**Finding the pressure that gives MgSiO3 (R-3) a target elastic constant C11**

The question here is at which pressure the elastic constant C11 of MgSiO3 (R-3) reaches 444 GPa, within 4 GPa, and we answer it with PET-OMAD-S calculations in UPET. Runs are only possible at the following settings: 0, 3, 6, 9 and 12 GPa.

A first run at 0 GPa comes out at 427 GPa. Since the extreme setting we began with gave a value that was too low, the search could only proceed in one direction. Running 6 GPa next gave 463 GPa. Drawing a straight line through the last two results puts the target near 2.8 GPa, so we run at 3 GPa, the closest setting available, and get 445 GPa. This meets the tolerance, and the search is finished.